Which of 12 crystals of space group F-43m has a Fermi velocity of 8.88 ×10⁵ m/s, within 0.30 ×10⁵ m/s? The Fermi velocity is calculated with LDA in FLEUR, one candidate at a time. The crystal structures had been relaxed with PBE before these calculations.

For all candidates, the mean atomic mass is known in advance:

```
candidate  mean atomic mass (u)
Ni2AgSn                    86.0
Ni2CuSn                    74.9
VFeNiGe                    59.5
AuPdPtSn                  154.3
CuAuPtSn                  143.6
AlNiCuAu                   86.5
VFeIrGe                    92.9
VFeCoGe                    59.6
AgPd2Sn                   109.9
AgAu2Sn                   155.1
NbNiWMo                   107.8
AlFeNiPt                   84.2
```

Among crystals of space group F-43m, a higher mean atomic mass mostly goes with a higher Fermi velocity, as earlier results show. The search uses this to pick candidates. We start with VFeNiGe and obtain 1.39 ×10⁵ m/s. The result is too low. With a higher mean atomic mass of 143.6 u, CuAuPtSn is next and gives 8.13 ×10⁵ m/s. A straight line through the last two results puts the target at a mean atomic mass of about 153.0 u. Of the remaining candidates, AuPdPtSn comes nearest, at 154.3 u, and gives 8.83 ×10⁵ m/s. The search ends with AuPdPtSn, whose value of 8.83 ×10⁵ m/s meets the target of 8.88 ×10⁵ m/s.